Setting the density of W3MoSe6S2 (P3m1) by biaxial strain in the (0001) plane

At what biaxial strain in the (0001) plane does the density of W3MoSe6S2 (P3m1) come to 8.426 g/cm³, to within 0.020 g/cm³? I looked for it with CHGNet 0.3.0+D3(BJ), run in the chgnet package. At the moment the only settings I can compute are -1.6, -0.8, 0, +0.8 and +1.6 %.

I started at +1.6 %. That gives 8.343 g/cm³.

Right now the value is too low. Since stretching a crystal usually lowers its density, I moved to 0 %. The value there is 8.479 g/cm³.

The linear estimate from the last two runs is about +0.62 %. I used +0.8 %, the closest setting, and got 8.419 g/cm³.

This one is within the tolerance. The search is finished.

For reference, this is the full list of runs in order.

```
strain (%)  density (g/cm³)
1.6                   8.343
0                     8.479
0.8                   8.419
```